Among 10 crystals of three elements, which has a maximum zone-centre phonon frequency without LO shift of 177.27 cm⁻¹, within 30.00 cm⁻¹? We calculate the maximum zone-centre phonon frequency without LO shift for one candidate after another with PBE in GPAW. From earlier calculations, the candidates have the following volume per atom:

```
candidate  structure  volume per atom (Å³)
Sc3CdC         Pm-3m                 18.95
WSiC2           P3m1                 11.71
Al2AsP           R3m                 22.22
MgGeO3          C2/m                 10.91
TaSbO5          I4mm                 18.81
GeCO4          F-43m                 15.47
InAuTe2          R3m                 34.57
NaFeN         P6_3mc                 12.97
ZnGeAs2        I-42d                 23.49
GaCo2As         P2_1                 12.69
```

For crystals of three elements, earlier results indicate that the maximum zone-centre phonon frequency without LO shift is mostly lower where the volume per atom is larger. The choice of candidates follows this trend.

We begin with WSiC2 and obtain 765.73 cm⁻¹. The value exceeds the target, so the choice moves to a larger volume per atom. ZnGeAs2 (23.49 Å³) gives 259.05 cm⁻¹. This result is too high. A crystal with a larger volume per atom is tried next. That is InAuTe2, with a volume per atom of 34.57 Å³. It gives 164.53 cm⁻¹. Since this agrees with the target 177.27 cm⁻¹, the crystal sought has been found.